**Finding the strain along [001] under uniaxial stress that gives WSi2 (I4/mmm) its desired volume per atom**

Calculations with PBEsol, performed in GPAW, are used to locate the strain along [001] under uniaxial stress at which WSi2 (I4/mmm) has a volume per atom of 13.493 Å³, within 0.020 Å³. Within this study, a crystal can be computed at -2, -1, 0, +1 and +2 % only.

The search begins at 0 %, where the result is 13.412 Å³. It is well established that stretching a crystal usually gives it more volume. As the current result was too low, the setting +1 % was the sensible next choice, and it returned 13.499 Å³. This meets the target within the tolerance, and two runs were needed in all. An interpolation between the calculated points places the exact value of 13.493 Å³ near +0.93 %.